**A search among crystals of the WC type for a chosen Fermi velocity**

Goal: a Fermi velocity of 6.2 ×10⁵ m/s, to within 0.2 ×10⁵ m/s. The candidates are 11 crystals of the WC type. PBE calculations in VASP 6.6.1 are run for one at a time. The structures were relaxed beforehand with PBEsol, a different method.

The mean atomic mass of each candidate is already known:

| candidate | mean atomic mass (u) |
|---|---|
| MoP | 63 |
| AlCu | 45 |
| VN | 32 |
| MoC | 54 |
| VAl | 39 |
| TiS | 40 |
| CdAu | 155 |
| SnC | 65 |
| MnCo | 57 |
| NiCu | 61 |
| TiAl | 37 |

The choice is guided by earlier results. In crystals of the WC type, a higher mean atomic mass mostly comes with a higher Fermi velocity. The first candidate is VAl. Its Fermi velocity comes out at 3.6 ×10⁵ m/s. Too low. We move to a higher mean atomic mass and pick SnC (65 u). The result is 8.0 ×10⁵ m/s. Next comes a linear estimate: a mean atomic mass of about 54 u. That points to MoC, whose mean atomic mass is 54 u. It gives 5.7 ×10⁵ m/s. A straight line through the last two results puts the target at a mean atomic mass of about 56 u. Of those left, MnCo comes nearest, at 57 u. It gives 3.2 ×10⁵ m/s. MnCo did not follow the trend. Its result lies further from the target. Clearly mean atomic mass is only part of the picture. The search goes on. Because the result is too low, MoP is calculated next. Its mean atomic mass of 63 u is higher, and it yields 6.3 ×10⁵ m/s. Close enough. This is the crystal with a result near 6.2 ×10⁵ m/s, and no more candidates are needed.